We searched 10 crystals that contain lanthanum for a band gap of 2.192 eV within 0.200 eV, running LDA in FLEUR on one candidate at a time. Structural relaxation had been done separately, with PBE.

Below is the mean atomic mass of each candidate, which was known before the search.

```
candidate                  mean atomic mass (u)
LaTiO3 (cubic perovskite)                 46.95
La2TiZnO6 (R-3)                           48.71
LaTe (rock salt)                         133.25
LaNiAg (P-62m)                           101.82
La2AlRuO6 (P4/mmm)                        50.19
LaAl2BiO6 (P-3m1)                         49.78
La2AlGaO6 (R-3)                           47.05
KLaTi2O6 (Amm2)                           36.97
Li3LaSbP (P3m1)                           52.08
LaLuAl2O6 (I-42m)                         46.38
```

The choice was guided by earlier results for crystals that contain lanthanum: a higher mean atomic mass mostly went with a smaller band gap.

The first candidate was LaNiAg, with a band gap of 0.000 eV.

Too low: the next choice was Li3LaSbP, whose mean atomic mass was lower at 52.08 u. The result was 0.326 eV.

To bring the value up, we picked KLaTi2O6, with a lower mean atomic mass of 36.97 u, and obtained 2.039 eV.

That matched the target of 2.192 eV, so the search stopped after three runs.